Which pressure gives H3SeC4 (P2_1/c) a density of 2.344 g/cm³? A result within 0.030 g/cm³ counts as a hit. Runs are made with r2SCAN+D3(BJ) in the unnamed plane-wave code. Only a fixed set of settings is available. These are 0, 1, 2, 3 and 4 GPa.

At 1 GPa, the first run gives 2.408 g/cm³.

Our value is too high. It is known that pressure raises the density. This points to 0 GPa as the next setting. With 0 GPa, the value is 2.243 g/cm³.

The search ends without a match. The results for 0 GPa and 1 GPa lie on either side of 2.344 g/cm³. Both miss the tolerance. We report 1 GPa, with 2.408 g/cm³, as the closest. Between the two results, a straight line reaches 2.344 g/cm³ at about 0.6 GPa.